Calculations with SIESTA at the LDA level are employed to determine the pressure at which the minimum direct gap of Al2AsP (R3m) equals 2.148 eV within 0.006 eV. In practice this question can only be addressed at 0, 2, 4 and 8 GPa, since these are the only settings at which runs are possible.

The search begins at 0 GPa, where the result is 2.165 eV. A value that is too high at the very end of the range leaves only the settings on one side to be tried, and the search accordingly moved to 2 GPa, where the result was 2.134 eV. No available setting satisfies the target of 2.148 eV. The results for the adjacent settings 0 GPa and 2 GPa lie on either side of it without coming within the tolerance, and the nearer of them, 2 GPa, gives 2.134 eV. Interpolating linearly between the two suggests that the target would be reached at about 1.1 GPa.